Using PBEsol in GPAW, we searched for the pressure at which Ti2Al3Co (P4mm) has a lattice parameter c of 10.111 Å, within 0.010 Å. Only 0, 2.5, 5 and 7.5 GPa are available as settings for the runs.

The run at 5 GPa gives 10.181 Å. The current result is too high. Because pressure usually shortens the lattice parameters, the search moved to 7.5 GPa, which gave 10.113 Å. This is within the tolerance, and the search ends.